Locating a prescribed band gap within films that contain scandium

Target: a band gap of 2.912 eV, within 0.100 eV. Candidates: 11 films that contain scandium. Method: r2SCAN+rVV10 in the unnamed plane-wave code, one candidate per run. Previous calculations provide the following mean nearest-neighbour distance for the candidates.

| candidate | crystal structure | film | mean nearest-neighbour distance (Å) |
|---|---|---|---|
| ScAl2InO6(010) | P2_1/c | 5.1 Å | 1.84 |
| Sc2Tl5Bi3Te10(11-20) | – | 11 Å, Sc at the surface | 3.02 |
| YScInN3(110) | I4mm | 9.4 Å | 2.24 |
| Ba3Sc2O6(101) | I4/mmm | 8.1 Å | 2.19 |
| ScAlN2(010) | Pna2_1 | 6.8 Å | 1.88 |
| YSc2In2N5(010) | Imm2 | 6.9 Å | 2.27 |
| Sc2GeTe3Se(010) | Imm2 | 14.5 Å | 2.71 |
| MgSc2N(10-10) | P6_3/mmc | 8.3 Å | 2.38 |
| YScIn2N4(11-20) | – | 7 Å, Y at the surface | 2.10 |
| ScAl2GaP4(110) | P4/mmm | 5.2 Å | 2.45 |
| MgSc(110) | CsCl type | 7.6 Å | 3.06 |

The search is guided by earlier results for films that contain scandium, in which a larger mean nearest-neighbour distance mostly came with a smaller band gap. The first candidate is Sc2GeTe3Se(010). Its band gap comes out as 0.435 eV. Below target, so the next candidate is ScAlN2(010), with a smaller mean nearest-neighbour distance of 1.88 Å. It gives 2.886 eV. With this result inside the tolerance, the crystal is identified and the search is complete after two runs.